I searched for the strain along [010] under uniaxial stress that gives Si13Ge (Cm) a mean nearest-neighbour distance of 2.3544 Å, accepting a deviation of 0.0001 Å. All runs used PET-OMAD-S with UPET. Please keep in mind that only -1.6, -0.8, 0, +0.8 and +1.6 % can be computed. Intermediate settings are not accessible.

At +1.6 %, the calculation gives 2.3547 Å.

Because stretching a crystal usually moves its atoms apart, and the current value is too high, the appropriate next step is 0 %. The run there gives 2.3537 Å.

Linearly, the target would be reached at about +1.12 %. The nearest setting available is +0.8 %, and it yields 2.3544 Å.

The search ends here, with 2.3544 Å at +0.8 %, after three runs.